# Fe7Co4Ni3 (P4/mmm): mean nearest-neighbour distance against pressure

At which pressure does the mean nearest-neighbour distance of Fe7Co4Ni3 (P4/mmm) reach 2.43 Å, within 0.01 Å? Calculations with PET-OMat-S in UPET answer this. We can run the calculation at 0, 4, 8 and 16 GPa only.

We begin at 8 GPa and get 2.41 Å. The result is too low. Recall that pressure usually brings the atoms closer together. We therefore try 0 GPa and get 2.46 Å.

A straight line through the last two runs reaches the target at about 4.8 GPa. The nearest available setting is 4 GPa. It gives 2.43 Å. This is within the tolerance. The search ends.